Finding a crystal with a target longitudinal speed of sound among crystals that contain mercury

To find which of 10 crystals that contain mercury has a longitudinal speed of sound of 4.38 km/s, within 0.06 km/s, we run PET-OMat-S calculations in UPET 0.3.1 on one candidate at a time.

This table lists the known mean atomic mass of each candidate.

| candidate | structure | mean atomic mass (u) |
|---|---|---|
| ZnCdHgS3 | Cm | 79.1 |
| MnAl4HgSe8 | F-43m | 71.1 |
| HgCdSe2 | R3m | 117.7 |
| Cd3Hg3Te5Se | P3m1 | 138.0 |
| Cd4HgTe5 | Imm2 | 128.8 |
| TiCo2Hg | Heusler | 91.6 |
| Mg5HgTe5S | Cm | 82.7 |
| CdHgTeSe | Pmm2 | 129.9 |
| HgPbSeS | P4/mmm | 129.7 |
| Hg2GeSnAs4 | I-4 | 111.5 |

For crystals that contain mercury, earlier results suggest that the longitudinal speed of sound is mostly lower when the mean atomic mass is higher. We let this guide the search.

First comes ZnCdHgS3: 3.96 km/s. Too low. We pick a crystal with a lower mean atomic mass, MnAl4HgSe8 (71.1 u), and get 4.40 km/s. That is close enough to the target of 4.38 km/s, so this crystal is the answer.